## Finding a crystal with a chosen maximum instantaneous d-shell moment among crystals that contain calcium

Which of 11 crystals that contain calcium has a maximum instantaneous d-shell moment of 4.0 μB, within 0.1 μB? To answer this, the maximum instantaneous d-shell moment is calculated for one candidate at a time with PBEsol+DMFT in w2dynamics. Before these calculations, the crystal structures were relaxed with PBEsol. DMFT describes the paramagnet at 600 K. Earlier calculations provide the maximum lasting d-shell moment of every candidate, as listed in the following table.

\begin{tabular}{lr}
\hline
candidate & max. lasting moment of a d shell (μB) \\
\hline
CaMn2Bi2 (P-3m1) & 3.9 \\
CaCo2Si2 (I4/mmm) & 0.1 \\
CaCoNiGe2 (I-4m2) & 0.3 \\
Ca2NiPtO6 (P-3m1) & 0.1 \\
CaMnAsF (P4/nmm) & 4.3 \\
Ca2CuO3 (Immm) & 0.7 \\
CaCo2O6 (P-31m) & 1.4 \\
CaMoO3 (I4/mcm) & 0.6 \\
CaRh2O6 (P-31m) & 0.4 \\
CaMn2Sb2 (P-3m1) & 3.6 \\
CaCoNiSn2 (I-4m2) & 0.5 \\
\hline
\end{tabular}

In earlier results for crystals that contain calcium, a larger maximum instantaneous d-shell moment was mostly found where the maximum lasting d-shell moment was larger. This relation, limited to crystals that contain calcium, is used to select candidates. Beginning with Ca2CuO3, the result is 0.9 μB. The result is below the target, which points to a crystal with a larger maximum lasting d-shell moment. CaMnAsF, whose maximum lasting d-shell moment is 4.3 μB, gives 4.4 μB. The last two results, taken on a straight line, point to a maximum lasting d-shell moment of about 3.9 μB. Of those still untried, CaMn2Bi2 (3.9 μB) lies closest, and it gives 3.9 μB. Being within the tolerance, this crystal satisfies the search, and no further candidates are examined.